**Screening of crystals that contain scandium for a chosen formation energy**

Goal: a formation energy of -0.70 eV/atom (tolerance 0.04 eV/atom) among 9 crystals that contain scandium. Method: PBEsol in VASP 6.6.1, one candidate per run.

The candidates and their known mean atomic mass are as follows.

| candidate | mean atomic mass (u) |
|---|---|
| Y3Sc3FeSb2 (Amm2) | 77.9 |
| Y4Sc2GaInN8 (Cm) | 46.4 |
| ScGa2InO6 (P1) | 39.5 |
| ScAlAs2 (Pnma) | 55.4 |
| ScAl3N4 (Pm-3m) | 22.7 |
| MgScS2I (I-4m2) | 52.1 |
| ScZn5 (P6/mmm) | 62.0 |
| Sc2AlInN4 (Fmmm) | 36.0 |
| Sc2ZnS4 (spinel) | 40.5 |

Earlier results for crystals that contain scandium link the two properties: a higher mean atomic mass mostly means a higher formation energy. I pick the candidate accordingly. I began with ScAl3N4, whose formation energy I calculated as -1.42 eV/atom. Since the value falls short of the target, I took Sc2ZnS4, whose mean atomic mass is higher at 40.5 u. The result was -1.63 eV/atom. The result for Sc2ZnS4 moved away from the target, against the rule of thumb, so mean atomic mass alone does not settle the matter. I continued the search. To bring the value up, I picked ScZn5, with a higher mean atomic mass (62.0 u), and got -0.23 eV/atom. From a straight line through the last two results, the target lies at a mean atomic mass of about 54.8 u. The run for ScAlAs2, the nearest remaining candidate at 55.4 u, gave -0.72 eV/atom. This crystal is the one I was looking for.